Adjustment of share of Sn replaced by Si to reach a set mean nearest-neighbour distance for Ti4PdPt3Sn4 (P-43m)

The question was at which share of Sn replaced by Si the mean nearest-neighbour distance of Ti4PdPt3Sn4 (P-43m) would be 2.523 Å, with a tolerance of 0.002 Å. It was answered by runs with PET-OMAD-S in UPET. Only the settings 0, 25, 50, 75 and 100 % were open to calculation.

The run at 50 % came first and gave 2.566 Å. The result exceeded the target, but one run alone did not indicate the direction. A second run at 25 % gave 2.579 Å. That step had been in the wrong direction, and the search turned to 100 %, where the result was 2.523 Å. With this value inside the tolerance, the search was complete after three runs.